The task is to find the biaxial strain in the (11-20) plane at which Mg2Zn3O5 (R3m) has a mean nearest-neighbour distance of 1.9638 Å, within 0.0009 Å. The runs use PET-MAD-S 1.6 in UPET. At settings other than -2.25, -1.5, -0.75 and 0 %, no runs are possible.

The first run, at −2.25 %, gives 1.9531 Å. Known from physics: stretching a crystal usually moves its atoms apart. With the current value too low, the search moves to −1.5 % and obtains 1.9580 Å. Next comes −0.75 %, the available setting nearest to −0.61 %, where a straight line through the last two runs reaches the target. It gives 1.9636 Å. That result is close enough to the target of 1.9638 Å, and the search stops after three runs.